**Crystals that contain ytterbium: finding a match for a target mean nearest-neighbour distance**

Here we have 10 crystals that contain ytterbium, and we want the one whose mean nearest-neighbour distance is 2.70 Å, within 0.04 Å. We'll compute mean nearest-neighbour distance candidate by candidate with PET-OMat-S in UPET. What we do know up front is the mean atomic mass of every candidate:

```
candidate         mean atomic mass (u)
YbMn2Sb2 (P-3m1)                   105
YbH2 (Pnma)                         58
YbMnO2 (R-3m)                       65
YbC6 (P6_3/mmc)                     35
YbSi (Cmcm)                        101
YbBiSb (Amm2)                      168
NaYbSe2 (R-3m)                      88
YbAl2Sb2 (P-3m1)                    94
YbScSb4 (Amm2)                     118
YbHfWO6 (P4mm)                      70
```

For crystals that contain ytterbium, a higher mean atomic mass has mostly gone with a larger mean nearest-neighbour distance in earlier results, so that's a useful guide here.

The first candidate is YbMn2Sb2, which gives 2.77 Å.

The value being too high, the search turns to YbSi, which has a lower mean atomic mass (101 u). Its calculated value is 2.69 Å.

So the search stops here: this crystal is the one, found after two runs.